For HfO2 (P2_1/c), the pressure is varied until the calculated mean nearest-neighbour distance equals 2.0493 Å within 0.0020 Å. All runs use PBE in SIESTA. Calculations are available only at the following settings: 0, 3, 6 and 12 GPa.

An initial run is made at 0 GPa and gives 2.0828 Å. At this stage the result is too high. It is known that pressure usually brings the atoms closer together. The search therefore moves to 6 GPa, where the value is 2.0720 Å. The last step went in the right direction but not far enough. The next run, at 12 GPa, gives 2.0498 Å. This is within the tolerance of the target, and the search ends.